**Reaching a target mean nearest-neighbour distance in ScGaO3 (R32) by adjusting the pressure**

The target is a mean nearest-neighbour distance of 1.9676 Å for ScGaO3 (R32), with a tolerance of 0.0020 Å. Runs with PBE in VASP are made at different values of the pressure until it is met. Runs can be carried out at 0, 4, 8 and 16 GPa, and at no other setting.

A first run at 0 GPa gives 2.0157 Å.

The value so far is too high. It is known that pressure usually brings the atoms closer together. The next run therefore uses 4 GPa, which gives 2.0018 Å.

A straight line through the last two runs reaches the target at about 13.8 GPa. The nearest available setting is 16 GPa, which gives 1.9665 Å.

With this value the target is reached within the tolerance. The search is complete.

The following table summarizes every run in chronological order.

| pressure (GPa) | mean nearest-neighbour distance (Å) |
|---|---|
| 0 | 2.0157 |
| 4 | 2.0018 |
| 16 | 1.9665 |